The task is to find the biaxial strain in the (0001) plane at which WMoTe4 (P-6m2) has a mean nearest-neighbour distance of 2.732 Å, within 0.001 Å, using rev-vdW-DF2 in Quantum ESPRESSO 7.5. The choice is limited to -1.6, -0.8, 0, +0.8 and +1.6 %, since runs are possible only there.

A first run at 0 % yields 2.741 Å. The value so far is too high. Since stretching a crystal usually moves its atoms apart, the next setting is -0.8 %, which gives 2.736 Å. Through the last two results, a straight line meets the target at about -1.44 %, so the next run is at -1.6 %. It gives 2.732 Å. This meets the target of 2.732 Å within the tolerance after three runs.